### Search over pressure for a target density in AlB2N3 (Fmm2)

For AlB2N3 (Fmm2) we set out to find the pressure at which its density reaches 2.36 g/cm³, within 0.01 g/cm³, by calculation with rev-vdW-DF2 in VASP. Only the settings 0, 0.5, 1 and 1.5 GPa were available for runs, and no values between them have been computed.

Our starting point was 0 GPa, where the calculation gave 2.32 g/cm³.

The value obtained so far was too low, and since pressure raises the density, the search moved to 1 GPa, which gave 2.39 g/cm³.

Following a straight line through the previous two results, we expected to meet the target at about 0.57 GPa. The closest available setting, 0.5 GPa, gave 2.36 g/cm³.

This lies within the tolerance, so the search ended here after three runs.

The table below lists all runs described so far, in the order in which they were made.

| pressure (GPa) | density (g/cm³) |
|---|---|
| 0 | 2.32 |
| 1 | 2.39 |
| 0.5 | 2.36 |